Finding the biaxial strain in the (100) plane that gives Pb3TeSe2 (C2/c) a target minimum direct gap

The aim of this search is to find the biaxial strain in the (100) plane at which the minimum direct gap of Pb3TeSe2 (C2/c) reaches 0.488 eV, within 0.006 eV. Each run is a PBEsol calculation in SIESTA. The crystal structures used here were relaxed beforehand with PBE. The set of settings for which runs can be carried out is fixed to -2.4, -1.6, -0.8 and 0 %.

The first run, at 0 %, gives 0.553 eV. The first run used the setting at one end of the available range, and its result was too high. Only settings on one side of it remain, so the next run uses -1.6 %, which gives 0.488 eV. This result is within the tolerance, so the search ends here.